**Worked example: the biaxial strain in the (110) plane at which NiSi2 (fluorite) reaches a given minimum optical phonon frequency**

For NiSi2 (fluorite) we seek the biaxial strain in the (110) plane that brings its minimum optical phonon frequency to 295.1 cm⁻¹, allowing a tolerance of 2.0 cm⁻¹. The calculations are run with r2SCAN in VASP. It should be borne in mind that the computations are limited to 0, +0.75, +1.5 and +2.25 %.

We begin at 0 % and obtain 319.5 cm⁻¹. The opening run, at an extreme setting, gave too high a value. That leaves settings on a single side. Next is +1.5 %, with a result of 295.2 cm⁻¹. This is within the tolerance, so the search stops here.